Sought: a crystal, out of 10 crystals of four elements, whose volume per atom is within 0.800 Å³ of 26.202 Å³. Method: PBEsol. Program: the unnamed code. One candidate per run.

Known mean atomic mass of the candidates:

```
candidate	structure	mean atomic mass (u)
CdCu2SiSe4	Ama2	73
AlGaIn4As6	P3m1	84
Zn2CdHgSe4	Pm	95
Mg2ZrTiO6	I4mm	28
AlGa3In2N6	P3m1	46
Ca2AgAuSb4	P-4m2	109
AlIn3Tl2Sb6	C222	126
CsRbSnI6	F-43m	122
AlGaIn2P4	Pm	56
Y3Ti5CdSi6	P31m	52
```

The selection uses a trend seen in earlier results for crystals of four elements: a higher mean atomic mass mostly comes with a larger volume per atom.

Starting with CdCu2SiSe4 gives 22.253 Å³. This is too low, so a crystal with a higher mean atomic mass is next: AlGaIn4As6, with a mean atomic mass of 84 u. It gives 26.338 Å³. With a deviation from 26.202 Å³ inside the tolerance, this crystal is the one sought.